Search over biaxial strain in the (001) plane for a target density in FeNi2 (I4/mmm)

At which biaxial strain in the (001) plane does the density of FeNi2 (I4/mmm) come to 9.05 g/cm³, within 0.01 g/cm³? We answer this with calculations using EAM in LAMMPS. We restrict the calculations to the settings 0, +0.8, +1.6 and +2.4 %, since the setup admits no others.

We begin with a run at 0 %. It gives 9.15 g/cm³. The current value is too high. Since stretching a crystal usually lowers its density, the search moves to +1.6 %, which gives 9.05 g/cm³. That meets the tolerance, so no further run is needed.